### Tuning the volume per atom of PbS (rock salt) by pressure

The task is to determine the pressure that brings the volume per atom of PbS (rock salt) to 24.8 Å³, allowing a deviation of 0.1 Å³. Each run is an SCAN calculation in GPAW. Consider only 0, 2, 4 and 8 GPa, since runs at any other setting are not possible here.

We begin at 0 GPa and obtain 26.4 Å³.

The current result is too high. It is known that pressure lowers the volume per atom. The search therefore moves to 2 GPa, which gives 25.5 Å³.

The line through the two most recent results meets the target at roughly 3.6 GPa. Rounded to an available setting, this is 4 GPa, giving 24.8 Å³.

This lies within the tolerance, and the search ends.

The complete sequence of runs is summarized below.

```
pressure (GPa)  volume per atom (Å³)
0                               26.4
2                               25.5
4                               24.8
```